The electron–phonon coupling constant of HfN (rock salt) is to reach 0.81, within 0.01, by choice of the strain along [001] under uniaxial stress. Runs use PBEsol in the unnamed plane-wave code. Runs are possible only at the following settings: 0, +1, +2 and +3 %.

The search starts at +2 %, with a result of 0.77. This is too low, and one run does not show which way to go. A second run at 0 % gives 0.72. A straight line through the last two runs reaches the target at about +3.6 %. The nearest available setting, +3 %, gives 0.81. This meets the target within the tolerance. The search ends after three runs.

Each run described above appears in the following table, in chronological order.

```
strain (%)  electron–phonon coupling λ
2                                 0.77
0                                 0.72
3                                 0.81
```